At which strain along [001] under uniaxial stress does the uniaxial stress of MgO (P4_2/mnm) reach -0.8 GPa, within 0.1 GPa? Runs with rigid-ion Morse in LAMMPS answer this. The available settings are -2, -1, +1 and +2 %. No other setting can be run.

The search begins at +2 %, with a result of 1.3 GPa. It is known that more stretching needs more tensile stress. Because the current value is too high, the next run used +1 % and obtained 0.7 GPa. Right direction, too small a step. The next run, at -1 %, gives -0.8 GPa. This is within the tolerance. The search is complete after three runs.